The aim is to find, among 14 films with (11-20) faces, one with a surface energy of 0.712 J/m² ± 0.100 J/m². Candidates are calculated one by one with PET-OMAD-S in UPET 0.3.1.

The mean nearest-neighbour distance of each candidate is known from earlier calculations:

| candidate | crystal structure | film | mean nearest-neighbour distance (Å) |
|---|---|---|---|
| W2CO(11-20) | P3m1 | 4.4 Å | 1.993 |
| MgSnSeS(11-20) | R3m | 7.8 Å | 2.522 |
| PdPtSnSb(11-20) | P3m1 | 6.2 Å | 2.646 |
| BaLu2Zr(11-20) | P-6m2 | 6.9 Å | 3.232 |
| CdSn2As2(11-20) | R-3m | 6.1 Å | 2.708 |
| Be4CdSe2S3(11-20) | R3m | 5.4 Å | 2.108 |
| Al3GaAs3P(11-20) | R3m | 6.0 Å | 2.405 |
| WMoC(11-20) | P3m1 | 4.5 Å | 2.055 |
| BaMg2P2(11-20) | P-3m1 | 13.2 Å | 2.690 |
| AlAg(11-20) | R-3m | 8.8 Å | 2.706 |
| HfTiSi2(11-20) | R-3m | 3.8 Å | 2.483 |
| Mo2N(11-20) | R-3m | 5.8 Å | 2.006 |
| Al3InN4(11-20) | P3m1 | 6.4 Å | 1.862 |
| ZrTe(11-20) | NiAs type | 5.6 Å | 2.824 |

Earlier results for films with (11-20) faces show that those with a larger mean nearest-neighbour distance mostly have a lower surface energy. This guides the choice.

The first candidate is Al3InN4(11-20). Its surface energy comes out at 1.788 J/m².

The result exceeds the target. We move to HfTiSi2(11-20), with a larger mean nearest-neighbour distance of 2.483 Å, and get 2.021 J/m².

For HfTiSi2(11-20), the value moved the wrong way. The mean nearest-neighbour distance is therefore not the only factor. The search goes on. To bring the value down, a crystal with a larger mean nearest-neighbour distance is chosen. This is ZrTe(11-20) (2.824 Å), which gives 0.971 J/m².

The value is above the target, so we pick a larger mean nearest-neighbour distance. BaLu2Zr(11-20) has 3.232 Å and gives 0.660 J/m².

This meets the target of 0.712 J/m². The search ends here.